For W2SeS3 (Cm), we look for the biaxial strain in the (100) plane that brings the mean nearest-neighbour distance to 2.429 Å, within 0.001 Å. Each run uses rev-vdW-DF2 in VASP. Here the calculations cover -1.2, 0, +1.2 and +2.4 % and no other settings.

We start at 0 % and get 2.436 Å. Right now we are too high. Here the physics helps: stretching a crystal usually moves its atoms apart. That points us to -1.2 %, which gives 2.429 Å. We now hit 2.429 Å within the tolerance, which finishes the search after two runs.